Let's search 10 crystals that contain tellurium for one whose density comes to 3.769 g/cm³, within 0.060 g/cm³, calculating one candidate at a time with PBEsol in Quantum ESPRESSO. Already known for each candidate is its mean atomic mass, shown below.

\begin{tabular}{lr}
\hline
candidate & mean atomic mass (u) \\
\hline
In4Te2SeS (Fmm2) & 103 \\
Sc6RhTe2 (P-62m) & 70 \\
AlAgTe2 (I-42d) & 98 \\
Cd2PbTe2Se (Cm) & 128 \\
MnHgTe2 (Cm) & 128 \\
ZnCd3Hg4Te8 (Cm) & 139 \\
Pb2TeSe (Pmma) & 155 \\
ZnHg2PbTe4 (R3m) & 148 \\
K2Ga2TeSO2 (Pmm2) & 51 \\
BaCuTeF (P4/nmm) & 87 \\
\hline
\end{tabular}

Here is what guides the choice: among crystals that contain tellurium, a higher mean atomic mass mostly goes with a higher density, going by earlier results.

Our first calculation is for ZnCd3Hg4Te8, which comes to 6.848 g/cm³.

The value is too high. A crystal with a lower mean atomic mass is taken next, K2Ga2TeSO2 (51 u), and gives 3.745 g/cm³.

That matches 3.769 g/cm³, so the search ends here after two runs.